The target is a lattice parameter c of 5.5591 Å for Si2Ge (C2/m), within 0.0005 Å. I varied the share of Ge replaced by Ga and calculated each setting with PBE in GPAW. At the moment the only settings I can compute are 0, 8.33, 12.5 and 25 %.

At 25 %, the first result is 5.6038 Å. My first run sat at the very end of the available settings. Its value came out too high. So the search can only move in one direction. I ran 8.33 % next. The result is 5.5606 Å.

That step went the right way but not far enough. So I went further, to 0 %. It gives 5.5593 Å. This is close enough to 5.5591 Å. The search ends after three runs.